Searching crystals that contain tellurium for a chosen band gap

Which of 10 crystals that contain tellurium has a band gap of 2.103 eV, within 0.060 eV? The band gap is calculated with PBE0 in VASP 6.6.1, one candidate at a time. The crystal structures were relaxed beforehand with PBE.

The candidates and their known mean atomic masses are as follows.

```
candidate           mean atomic mass (u)
Zn5Te3Se2 (I-4m2)                  86.76
Mg4TeSe2S (P3m1)                   51.85
CdHgTeSe (R3m)                    129.89
MgSnPb4Te6 (P-3m1)                144.78
MgCd3Te2S2 (P3m1)                  85.11
Zn2TeSe (P3m1)                     84.33
Mg2Zn2TeSe3 (P3m1)                 67.99
HgSnPb4Te6 (P-3m1)                159.47
Hg5Te3Se2 (R3m)                   154.37
Ga4Te2SeS (Pm)                     80.64
```

In crystals that contain tellurium, as earlier results show, the band gap mostly falls as the mean atomic mass rises: a higher mean atomic mass goes with a smaller band gap. This guides the search.

For a start, HgSnPb4Te6 is taken. Its band gap is 1.009 eV. The value lies below the target, so the next candidate needs a lower mean atomic mass. CdHgTeSe, with 129.89 u, gives 0.889 eV. The result for CdHgTeSe moved away from the target, against the rule of thumb. So the mean atomic mass is not all that counts. The search goes on. Since the value is too low, Ga4Te2SeS is chosen next for its lower mean atomic mass, 80.64 u. It gives 2.163 eV. This crystal is the one that was looked for, and the search ends after three runs.